Here we search 12 crystals that contain tantalum for a longitudinal speed of sound of 6.133 km/s, allowing 0.100 km/s either way. Every calculation is a PBEsol run in the unnamed code, made for one candidate before moving on.

Each candidate's mean atomic mass is available in advance, and the values are set out below.

```
candidate,structure,mean atomic mass (u)
Ti2TaNbC4,P4/mmm,52.2
TaWSi2Ge2,Cmmm,94.4
TaMoN2,Pmm2,76.2
TaW2Ge6,C222,109.4
Ta2CuRu,P4mm,131.6
Sr3TaGa3Si2O14,P321,40.6
Ti2TaWN2,P4mm,81.4
Zr2HfTaN4,P-6m2,74.7
TaW2N3,P-62m,98.4
TaNbVN3,Amm2,61.1
HfTaSi,Ima2,129.2
TaRh3,Cu3Au type,122.4
```

We are guided by earlier results for crystals that contain tantalum: within this group, a higher mean atomic mass mostly goes with a lower longitudinal speed of sound. Take TaMoN2 first. Its calculated longitudinal speed of sound is 7.202 km/s. That is too high, so we turn to a crystal with a higher mean atomic mass: TaW2Ge6, whose mean atomic mass is 109.4 u. It gives 5.307 km/s. A linear estimate from the last two results points to a mean atomic mass of roughly 94.9 u. Among those not yet tried, TaWSi2Ge2 lies nearest with 94.4 u, and we obtain 6.167 km/s. That matches the target of 6.133 km/s, so this crystal is the one sought.